The question addressed here is which of 14 crystals of space group Cm reaches an effective hole mass of 1.704 mₑ, allowing a deviation of 0.050 mₑ. Candidates were calculated singly with LAK in VASP. The crystal structures used here had previously been relaxed with r2SCAN. For each candidate, the band gap has already been calculated. These values are collected below.

| candidate | band gap (eV) |
|---|---|
| Si5Ge6Sn | 0.8 |
| Cd4TeSe3 | 1.1 |
| Si13Ge | 1.1 |
| Zn2Cd3HgS6 | 1.7 |
| AlIn5As6 | 0.9 |
| SiGe8Sn | 0.6 |
| Al3SbAs2 | 1.4 |
| Al5InP6 | 2.2 |
| AlGaSbAs | 0.5 |
| AlGaIn4N6 | 1.1 |
| Si2Sn3 | 0.6 |
| ScAlO3 | 3.7 |
| Cd4TeSe2S | 1.0 |
| PbSb2S3O3 | 2.5 |

In earlier results for crystals of space group Cm, crystals with a larger band gap have mostly shown a larger effective hole mass. This observation is used to choose among the candidates. The search begins with AlGaIn4N6, which gives 0.360 mₑ. As the result falls short of the target, the search moves to a larger band gap. The next candidate, ScAlO3 (3.7 eV), yields 1.702 mₑ. The result falls within the tolerance, so this crystal is the one that was looked for, and the search ends after two runs.